# On the biaxial strain in the (001) plane at which Si2GeO6 (C222) attains a set in-plane stress

Target: an in-plane stress of −1.6 GPa for Si2GeO6 (C222), within 0.2 GPa, reached by adjusting the biaxial strain in the (001) plane. Each run is a PET-OMAD-S calculation in UPET. Runs can be performed at the following settings only: -2, -1, +1 and +2 %.

A first run at −1 % gives −1.1 GPa. So far the result is too high. It is known that more stretching needs more tensile stress. The next setting was therefore −2 %, which gave −2.2 GPa. No setting meets the target. The results for the neighbouring settings −2 % and −1 % bracket −1.6 GPa, yet both fall outside the tolerance. −1 % comes closest, at −1.1 GPa. A straight line between the two results reaches the target near −1.5 %.